**Finding the strain along [100] under uniaxial stress at which ThGeO4 (I4_1/amd) reaches a given volume per atom**

We want to find the strain along [100] under uniaxial stress that brings the volume per atom of ThGeO4 (I4_1/amd) to 14.55 Å³, with a tolerance of 0.02 Å³, using SevenNet-0 calculations in SevenNet. In this exercise the calculations can be carried out only at the settings -3, -2, -1 and 0 %, so the answer must be chosen from among these values.

At -3 %, the starting point, the result is 14.45 Å³. So far the value is too low. Since stretching a crystal usually gives it more volume, the next setting should lie on the side that corrects this, and we therefore try -2 %, which gives 14.52 Å³.

We are closer but not yet there, so we continue in the same direction to -1 %, where we find 14.61 Å³. The target of 14.55 Å³ falls between the results for -2 % and -1 %, two neighbouring settings, and neither of these results lies within the tolerance. The nearer is -2 %, at 14.52 Å³. If the result changed linearly between the two settings, the target would be reached at about -1.7 %.